Locating a target work function among films with (110) faces that contain tellurium

This search covers 10 films with (110) faces that contain tellurium, and the aim is a work function of 4.57 eV within 0.03 eV. Candidates are calculated one by one with PBE in VASP.

Each candidate's mean nearest-neighbour distance, known from earlier calculations, appears in the following table.

```
candidate       crystal structure                     film  mean nearest-neighbour distance (Å)
Li2GaPTe(110)              P4/mmm                   10.2 Å                               2.5408
ReMoTe2S2(110)               Imm2                   15.3 Å                               2.4859
TaTe4(110)                 P4/mcc                    9.4 Å                               2.8638
HfReTe2S2(110)               Imm2                   15.8 Å                               2.5281
Sb4Te3Se3(110)               C2/m                   10.5 Å                               2.7793
In3Ge2Te5(110)                  –  11 Å, Ge at the surface                               2.9620
Zn2TeO(110)                     –    9 Å, O at the surface                               2.1841
In3Cd2Te5(110)                  –  11 Å, Cd at the surface                               3.0086
SnTe(110)               rock salt                    6.8 Å                               3.1166
InTe(110)                       –  11 Å, In at the surface                               3.0787
```

Earlier results for films with (110) faces that contain tellurium show that those with a larger mean nearest-neighbour distance mostly have a smaller work function, and this guides the choice. A first calculation, for In3Ge2Te5(110), yields a work function of 4.49 eV. Since the result is below the target, the next candidate has a smaller mean nearest-neighbour distance. The choice is TaTe4(110) (2.8638 Å), which gives 4.06 eV. Against the rule of thumb, TaTe4(110) takes the result further from the target. The mean nearest-neighbour distance alone does not decide, and the search goes on. Since the result is below the target, the next candidate has a smaller mean nearest-neighbour distance. The choice is ReMoTe2S2(110) (2.4859 Å), which gives 4.63 eV. Linear estimation from the last two results suggests a mean nearest-neighbour distance of about 2.5257 Å. With 2.5281 Å, HfReTe2S2(110) is the nearest candidate left. It yields 4.68 eV. Contrary to expectation, the value for HfReTe2S2(110) is further from the target, showing that the mean nearest-neighbour distance is not the only factor. The search continues from here. Since the result is above the target, the next candidate has a larger mean nearest-neighbour distance. The choice is Li2GaPTe(110) (2.5408 Å), which gives 4.59 eV. With this result, the crystal sought has been found.